The Young's modulus across crystals of space group P6/mmm and the choice of a candidate

We search 9 crystals of space group P6/mmm for a crystal with a Young's modulus of 109.5 GPa, accepting deviations up to 4.0 GPa. Each candidate is calculated separately with PET-OMat-S in UPET. Values of the mean nearest-neighbour distance from earlier calculations are available for all candidates and are listed below.

```json
[
  {"candidate": "TaB2", "mean nearest-neighbour distance (Å)": 2.0094},
  {"candidate": "SrZrNi10", "mean nearest-neighbour distance (Å)": 2.4727},
  {"candidate": "BaZrNi10", "mean nearest-neighbour distance (Å)": 2.4810},
  {"candidate": "ThCo2", "mean nearest-neighbour distance (Å)": 2.5330},
  {"candidate": "LaYGa4Rh6", "mean nearest-neighbour distance (Å)": 2.6335},
  {"candidate": "LuCo5", "mean nearest-neighbour distance (Å)": 2.4818},
  {"candidate": "Ce2Pt3Ru3B4", "mean nearest-neighbour distance (Å)": 2.2922},
  {"candidate": "CaZrNi10", "mean nearest-neighbour distance (Å)": 2.4648},
  {"candidate": "LaZn3C2", "mean nearest-neighbour distance (Å)": 2.4255}
]
```

Among crystals of space group P6/mmm, a larger mean nearest-neighbour distance has in earlier results mostly gone together with a lower Young's modulus. The search uses this to decide which candidate to try.

The first candidate is ThCo2, for which the Young's modulus comes out as 83.3 GPa.

To raise the value toward the target, a crystal with a smaller mean nearest-neighbour distance is chosen next: BaZrNi10, at 2.4810 Å, which gives 151.1 GPa.

The result is above the target, so we continue with LuCo5, a candidate with a larger mean nearest-neighbour distance (2.4818 Å), and obtain 145.0 GPa.

The search ends here without a match. Judging from the results so far and the rule that guided the selection, the sought crystal should have a mean nearest-neighbour distance between 2.4818 Å and 2.5330 Å, yet none of the untried candidates falls within that interval. The closest result was that of ThCo2, with 83.3 GPa.